### Search over strain along [110] under uniaxial stress for a target uniaxial stress in YAgTe2 (P-42_1m)

The aim is to find the strain along [110] under uniaxial stress that brings the uniaxial stress of YAgTe2 (P-42_1m) to -1.330 GPa, within 0.100 GPa. We answer this with PBEsol in VASP 6.6.1. The available settings are limited to -2, -1, +1 and +2 %.

The first run, at +1 %, gives 0.599 GPa.

The current value is too high. Since more stretching needs more tensile stress, the next run uses -2 % and gives -1.276 GPa.

The result meets the target of -1.330 GPa within the tolerance, so the search stops after two runs.